Which biaxial strain in the (010) plane brings the minimum direct gap of NaLaZr2O6 (Pmma) to 3.517 eV, within 0.007 eV, can be answered with rev-vdW-DF2 calculations in CP2K 2026.2, and that is what was done here. These calculations start from structures that had already been relaxed with r2SCAN. Keep in mind that the available settings are limited to 0, +1.2, +2.4 and +3.6 %.

At +3.6 %, the first result is 3.475 eV. The first run used the setting at the very end of the range, and its result was too low, so the search continued with the settings on the only side left, beginning with +2.4 %. It gave 3.518 eV. The run at +2.4 % gives 3.518 eV, which satisfies the target, and the search ends after two runs. Interpolated from the runs, exactly 3.517 eV corresponds to around +2.43 %.